Using rev-vdW-DF2 in VASP, the band gap was computed candidate by candidate to find, among 12 crystals that contain tin, one at 0.39 eV within 0.05 eV. For each candidate, the formation energy had been obtained in earlier calculations. These values are shown below.

```
candidate          formation energy (eV/atom)
WSn3Se5S3 (P3m1)                      −0.3336
ZrVSnSe6 (P3m1)                       −0.7476
Ge4SnTe4Se (P4mm)                      0.0753
SnPb3I8 (P3m1)                        −0.9105
Sn4SeS3 (Imm2)                        −0.5535
GeSnC2 (P3m1)                          0.9401
MgGe2SnO4 (Cm)                        −1.5463
Sn8SeS7 (Fmm2)                        −0.5724
Sn6SeO5 (Amm2)                        −1.0813
Sn4SeS7 (P3m1)                        −0.4868
MoSnS4 (P-3m1)                        −0.5389
HfSnS4 (P-3m1)                        −1.1204
```

Among crystals that contain tin, a higher formation energy had mostly gone with a smaller band gap in earlier results, and this was used to select the next candidate. The calculation for MgGe2SnO4, the first candidate, yielded 1.27 eV. To lower the result, we selected Sn8SeS7, whose formation energy of −0.5724 eV/atom was higher, and obtained 0.39 eV. The result met the target of 0.39 eV within the tolerance, and this crystal was taken as the one sought.